A search among tellurium-doped crystals that contain oxygen for a chosen maximum gap near the Fermi level

Using r2SCAN in the unnamed plane-wave code, I calculated the maximum gap near the Fermi level for one candidate at a time, to find which of 14 tellurium-doped crystals that contain oxygen reaches 1.75 eV within 0.10 eV.

For each candidate, the change in volume per atom has been calculated previously and is given in the following table.

| candidate | crystal structure | defect | change in volume (%) |
|---|---|---|---|
| Ta2O5 | C2/c | Te-doped, cell of 28 atoms | 0.897 |
| MgO2 | Pa-3 | Te-doped, cell of 48 atoms | 3.479 |
| Cu2O | Pn-3m | Te-doped, cell of 24 atoms | 5.017 |
| HfO2 | P4_2/nmc | Te-doped, cell of 48 atoms | 0.788 |
| GeO2 | Pbcn | Te-doped, cell of 24 atoms | 6.755 |
| Bi2SeO2 | I4/mmm | Te-doped, cell of 25 atoms | 2.002 |
| Na3ClO | Pm-3m | Te-doped, cell of 40 atoms | 2.163 |
| SiO2 | I-42d | Te-doped, cell of 24 atoms | 1.973 |
| SrTiO3 | I4/mcm | Te-doped, cell of 40 atoms | 3.005 |
| In2O3 | R-3c | Te-doped, cell of 40 atoms | 1.694 |
| ZnO | wurtzite | Te-doped, cell of 36 atoms | 3.455 |
| Cd5S4O | I-4m2 | Te-doped, cell of 30 atoms | 2.232 |
| SnO2 | P4_2/mnm | Te-doped, cell of 24 atoms | 2.470 |
| ThSeO | P4/nmm | Te-doped, cell of 24 atoms | 2.030 |

Earlier results for tellurium-doped crystals that contain oxygen show that those with a larger change in volume per atom mostly have a smaller maximum gap near the Fermi level. I used this to guide the choice of candidates.

Starting with Te-doped Bi2SeO2, I obtained a maximum gap near the Fermi level of 0.69 eV. The result being too low, the next candidate was Te-doped Ta2O5, which has a smaller change in volume per atom (0.897 %). It gave 1.74 eV. The target is met by Te-doped Ta2O5, at 1.74 eV, after two runs in all.